Adjustment of pressure to a target minimum direct gap in BaZrN2 (P4/nmm)

The question is at which pressure the minimum direct gap of BaZrN2 (P4/nmm) reaches 1.97 eV, within 0.01 eV. It is answered by calculations with HSE06 in the unnamed plane-wave code. The crystal structures had previously been relaxed with r2SCAN. At settings other than 0, 4, 8, 12 and 16 GPa, no runs could be done.

A first run is made at 16 GPa. It gives 1.88 eV. The value from the first run is too low, and that run used the extreme setting. Accordingly, the search continues on the one remaining side with 12 GPa, which gives 1.93 eV. By a linear estimate based on the last two runs, the target lies at about 8.8 GPa. The next run is therefore at 8 GPa, with the result 1.97 eV. Since this value satisfies the tolerance, the search terminates after three runs.